A target mean nearest-neighbour distance among crystals that contain platinum

Which of 12 crystals that contain platinum has a mean nearest-neighbour distance of 2.48 Å, within 0.01 Å? To answer this, GAM calculations are run in VASP on one candidate after another.

Each candidate's mean atomic mass is known from the outset and is listed below.

| candidate | structure | mean atomic mass (u) |
|---|---|---|
| TiPtSi | half-Heusler | 90 |
| TiPtSn | half-Heusler | 121 |
| PtSi2 | fluorite | 84 |
| Pt2W | I4/mmm | 191 |
| TiPt | CsCl type | 121 |
| Pt2Mo | I4/mmm | 162 |
| NbPt | CsCl type | 144 |
| Al3Ni2Pt | P4/mmm | 66 |
| PdPt3Si8 | C2/m | 76 |
| NiPt2Sn | P4/mmm | 142 |
| VPt | CsCl type | 123 |
| TiPtGe | half-Heusler | 105 |

Earlier results suggest a useful rule for crystals that contain platinum: where the mean atomic mass is higher, the mean nearest-neighbour distance is mostly larger as well. The search followed this rule in choosing candidates. As a starting point, TiPtSi is calculated, giving a mean nearest-neighbour distance of 2.54 Å. As this is above the target, the next candidate is PdPt3Si8, whose mean atomic mass of 76 u is lower. Its calculation yields 2.36 Å. A linear estimate from the two most recent results places the target near a mean atomic mass of 85 u. Among the crystals left, PtSi2, with 84 u, is closest and yields 2.48 Å. This value meets the target within the tolerance, so this crystal is the one being looked for.